# Picking from crystals that contain sulfur the crystal closest to a target shear modulus

We look among 16 crystals that contain sulfur for one whose shear modulus is 9 GPa, to within 1 GPa. Each candidate is calculated separately with PET-OMat-S+D3(BJ) in UPET. Known volumes per atom of the candidates, from earlier calculations:

| candidate | volume per atom (Å³) |
|---|---|
| Zr2SeS3 (P3m1) | 22.49 |
| Mg6Te2Se3S (P3m1) | 27.41 |
| ZnS (zinc blende) | 19.46 |
| Sn3Se4S2 (Cm) | 24.80 |
| Al8Se5S3 (Pm) | 23.45 |
| CdS (wurtzite) | 25.22 |
| K2S (antifluorite) | 32.95 |
| GeSeS (P6_3mc) | 21.15 |
| Hg6TeS5 (C2) | 27.33 |
| Ga4In4Se5S3 (P3m1) | 25.73 |
| Al2In4Se3S3 (Cm) | 23.67 |
| BiSb3Te4S2 (R3m) | 29.65 |
| Al3Se2S (Cm) | 23.55 |
| Cd5HgSeS5 (Cm) | 25.91 |
| TiSn2S6 (C2/m) | 21.29 |
| Ag2BiSbS4 (C2/m) | 21.01 |

Earlier results for crystals that contain sulfur show that those with a larger volume per atom mostly have a lower shear modulus. That guides the choice here. The first run, for ZnS, gives 33 GPa. Since that is too high, we pick a crystal with a larger volume per atom, namely BiSb3Te4S2 at 29.65 Å³. It gives 15 GPa. Too high, so we go to a larger volume per atom: K2S (32.95 Å³), which gives 9 GPa. So this is the crystal we were looking for.